Which of the crystals that contain selenium has the wanted minimum direct gap

The target was a minimum direct gap of 2.158 eV, within 0.050 eV, and the candidates were 10 crystals that contain selenium. I calculated them one at a time with r2SCAN in the unnamed code.

I started from the mean nearest-neighbour distance values that earlier calculations had produced for the candidates:

```
candidate          mean nearest-neighbour distance (Å)
LiNbSe3 (R3c)                                     2.47
Cu2Se (Pn-3m)                                     2.24
Pb6Te3SeS2 (Pmmm)                                 3.14
Pb2SeS (P4/mmm)                                   3.04
ZnBeTeSe (Pmm2)                                   2.39
ZnSe (wurtzite)                                   2.45
Bi2SeO2 (I4/mmm)                                  2.51
SiSe2 (P3_221)                                    2.30
TlAgSe (Pnma)                                     2.86
CdSe (wurtzite)                                   2.66
```

Earlier results for crystals that contain selenium showed that those with a larger mean nearest-neighbour distance mostly had a smaller minimum direct gap, so I used that to guide the choice. The search began with Pb2SeS, for which I got 0.557 eV. Since the value was too low, I went for SiSe2, with a smaller mean nearest-neighbour distance of 2.30 Å. It came out at 2.190 eV. The result was within the tolerance, so the search among the crystals ended here after two runs.